We searched for the biaxial strain in the (0001) plane at which Si3N4 (P6_3/m) had a mean nearest-neighbour distance of 1.7284 Å, allowing a deviation of 0.0020 Å. All runs used PBEsol in VASP 6.6.1. We could only run calculations at -1.6, -0.8, 0, +0.8 and +1.6 %, so we limited the search to these settings.

Our first run was at 0 %. It gave 1.7365 Å.
At this point the value was too high. We knew that stretching a crystal usually moves its atoms apart, so we chose -1.6 % as the next setting, on the side that this pointed to. It gave 1.7184 Å.
The last two runs defined a straight line, which met the target at about -0.72 %. We chose -0.8 % as the nearest setting, and it gave 1.7274 Å.
That result fell within the tolerance of the target, and we ended the search after three runs.